The goal is a volume per atom of 23.29 Å³, within 0.09 Å³, for BaAl4 (I4/mmm), and the setting we vary is the biaxial strain in the (001) plane. All runs use PBEsol in VASP. Runs are only possible at the following settings: 0, +1.5, +3 and +4.5 %.

Starting from +1.5 %, the result is 23.50 Å³.

Our current value is too high. Physics points the way here: stretching a crystal usually gives it more volume. Following that, we moved to 0 % and obtained 23.03 Å³. Between the neighbouring settings 0 % and +1.5 % the result passes the target of 23.29 Å³, yet neither of them lands within the tolerance. The closest we can get is +1.5 %, which gives 23.50 Å³. A linear estimate between the two places the target at about +0.8 %.